The question is at which strain along [11-20] under uniaxial stress the static permittivity of ZnGeO3 (R3c) reaches 18.35, within 0.08. Calculations with PBEsol in the unnamed code answer it. No runs can be made at settings other than -2, -1, 0, +1 and +2 %.

The search starts at 0 %. The result is 18.87. This value is too high. One run does not show which way to go. A second run is therefore made at +2 %. It gives 19.83. A linear estimate from the last two runs gives about −1.1 %. The closest setting available is −1 %. The run there gives 18.55. The target is still ahead in the same direction. The run at −2 % gives 18.29. The condition is fulfilled. No further runs are needed. An exact 18.35 would follow at roughly −1.77 %, by interpolation between runs.

All runs from this protocol are collected in the following table. They appear in the order of execution.

| strain (%) | static relative permittivity |
|---|---|
| 0 | 18.87 |
| 2 | 19.83 |
| −1 | 18.55 |
| −2 | 18.29 |